We search 11 crystals of space group Pnma for one with a volume per atom of 18.6 Å³, within 0.5 Å³, computing candidates one by one with PBE in VASP 6.6.1. The candidates and their known mean atomic masses are as follows.

| candidate | mean atomic mass (u) |
|---|---|
| PbZrO3 | 69.28 |
| TlNiPd | 123.16 |
| NbGaFe | 72.82 |
| HoTmMnB2 | 82.08 |
| SmCo2Si | 74.08 |
| TmMnGe | 98.83 |
| LaVRhSn4 | 109.66 |
| MgSnO3 | 38.20 |
| V2O3 | 29.98 |
| TaVP | 87.62 |
| ZrTe | 109.41 |

For crystals of space group Pnma, earlier results mostly pair a higher mean atomic mass with a larger volume per atom. Candidates are picked with this in mind. We start with MgSnO3, which gives 11.4 Å³. Too low. Moving to a higher mean atomic mass, we try HoTmMnB2 (82.08 u) and get 16.9 Å³. The linear estimate from the last two results is a mean atomic mass of about 95.64 u. TmMnGe, with 98.83 u, is nearest among those left and gives 18.7 Å³. The search is therefore over: this crystal meets 18.6 Å³.